Here the question is at which pressure the minimum direct gap of Sr2ZrSnO6 (P4/mmm) comes to 4.485 eV (within 0.030 eV). Calculations with G0W0@PBE in VASP provide the answer. The crystal structures had been relaxed with PBE before these calculations. Runs are available at 0, 3, 6 and 9 GPa and at no other settings.

At 0 GPa, the starting point, the result is 4.239 eV.
Because the first run was already at a limit of the range and came out too low, the remaining choices all fall on one side. 3 GPa was next in line and produced 4.471 eV.
This is within the tolerance of the target value, so the search ends here after two runs.